A crystal with a maximum zone-centre phonon frequency without LO shift of 331 cm⁻¹ (tolerance 6 cm⁻¹) is sought among 14 crystals that contain germanium. Each candidate is calculated in turn, using PET-OMat-S in UPET. Candidates and their mean atomic masses, known in advance:

| candidate | mean atomic mass (u) |
|---|---|
| MgGeAsP (R3m) | 51 |
| Co2Pt4Ge3 (Amm2) | 124 |
| CrFeRh4Ge2 (R-3m) | 83 |
| Mn3Ge (Cu3Au type) | 59 |
| Cu2GePbSe4 (I-4) | 90 |
| Ni5Pd3Si2Ge2 (P3m1) | 68 |
| AgGe2BiP4 (I-4) | 73 |
| ZrCo6Ge5Sn (P-6m2) | 71 |
| Ti2Fe4GeC (R-3m) | 50 |
| CdGe4Te3Se2 (I4mm) | 94 |
| Si4GeSnC4 (P3m1) | 35 |
| Na2GePbS4 (C2/m) | 57 |
| NiPd2IrGe2 (P4/nmm) | 102 |
| Ge2BiSbTe5 (Cm) | 124 |

Among crystals that contain germanium, earlier results indicate that a higher mean atomic mass mostly goes with a lower maximum zone-centre phonon frequency without LO shift. The choice of candidates was guided by this.

For Mn3Ge, taken first, the maximum zone-centre phonon frequency without LO shift is found to be 306 cm⁻¹.

This is too low, so a crystal with a lower mean atomic mass is taken next: Na2GePbS4, with 57 u. It gives 265 cm⁻¹.

Departure from the rule of thumb at Na2GePbS4: the result moved away from the target. More than the mean atomic mass is involved. The search is continued. To raise the value, Ti2Fe4GeC is calculated (mean atomic mass 50 u, lower): 345 cm⁻¹.

From a straight line through the latest two points, a mean atomic mass of about 51 u is expected. MgGeAsP (51 u) is calculated next: 333 cm⁻¹.

With this result the search ends, since this crystal is the one being looked for.